Search over share of In replaced by Ga for a given density in Al2In3As4P (Cm)

For Al2In3As4P (Cm), the share of In replaced by Ga that gives a density of 4.79 g/cm³, within 0.02 g/cm³, is sought here with PET-OMAD-S in UPET. The accessible settings are limited to 0, 33.3, 66.7 and 100 %, and no intermediate values can be run.

At 33.3 %, the first run gives 4.69 g/cm³. This is too low, and one run does not show which way to go, so a second run is made at 66.7 %. It gives 4.57 g/cm³. Using a straight line through the last two runs, the estimate is about 5 %. The nearest setting, 0 %, yields 4.78 g/cm³. This meets the target of 4.79 g/cm³ within the tolerance, and no further runs are needed after three runs.